Using PBEsol in VASP, we search for the share of Ta replaced by Nb at which the lattice parameter c of TaVN2 (P-6) equals 5.6331 Å within 0.0004 Å. You can only run the calculation at the following settings: 0, 33.3, 66.7 and 100 %.

Starting at 33.3 %, we obtain 5.6295 Å. Too low so far. Since one run says nothing about the direction, we add a run at 0 %. It gives 5.6332 Å. The result is within the tolerance, and the search is finished after two runs. For exactly 5.6331 Å, interpolating between the runs gives a setting of about 0.9 %.